# Tuning the maximum gap near the Fermi level of BaZn2O3 (Immm) by share of Zn replaced by In

BaZn2O3 (Immm), maximum gap near the Fermi level. Want 1.759 eV, within 0.030 eV. Will scan share of Zn replaced by In. r2SCAN calculations in the unnamed plane-wave code. Settings are limited to 0, 5.56, 10 and 25 %. Other values cannot be run.

First calculation at 5.56 % gives 1.907 eV. Over the target. A second setting is needed, 25 %. Result is 1.431 eV.

From a straight line through the last two results: about 11.6 %. Nearest setting, 10 %, gives 1.773 eV. The result is within the tolerance. The search is finished after three runs.

The runs above, listed in order:

```json
[
  {"share replaced (%)": 5.56, "max. gap near the Fermi level (eV)": 1.907},
  {"share replaced (%)": 25, "max. gap near the Fermi level (eV)": 1.431},
  {"share replaced (%)": 10, "max. gap near the Fermi level (eV)": 1.773}
]
```